From 15 crystals of two elements, a crystal is to be identified whose volume per atom is 12.307 Å³, within 1.000 Å³. The volume per atom is obtained one candidate at a time from rSCAN calculations in GPAW 26.7.0. The candidates are listed below together with their known mean atomic mass.

| candidate | mean atomic mass (u) |
|---|---|
| ZnSe (rock salt) | 72 |
| YGa6 (Pm-3m) | 72 |
| CaS (rock salt) | 36 |
| AlSn (P3m1) | 73 |
| SiGe (NiAs type) | 50 |
| Al2Au (antifluorite) | 84 |
| TiO2 (fluorite) | 27 |
| Si5Ge (P3m1) | 36 |
| SrSe (rock salt) | 83 |
| Al2Cu (P-3m1) | 39 |
| MgTe (wurtzite) | 76 |
| CuRu (WC type) | 82 |
| InSb (zinc blende) | 118 |
| CaF2 (fluorite) | 26 |
| YB6 (Pm-3m) | 22 |

Since earlier results for crystals of two elements show that a higher mean atomic mass mostly accompanies a larger volume per atom, this relation serves as a guide in choosing among the candidates.

The first candidate is AlSn, whose volume per atom comes out as 22.438 Å³.

As the value exceeds the target, the next candidate should have a lower mean atomic mass. This is CaS, at 36 u, which gives 23.081 Å³.

The rule of thumb fails for CaS, whose result moved away from the target. The mean atomic mass is thus not decisive on its own, and further candidates are calculated. To lower the result, the search moves to a lower mean atomic mass: YB6, with 22 u, gives 9.709 Å³.

A straight line through the last two results puts the target at a mean atomic mass of about 25 u. Of the crystals left, CaF2 comes nearest, with 26 u. It gives 13.236 Å³.

The target is reached with CaF2, whose result is 13.236 Å³. This required four runs.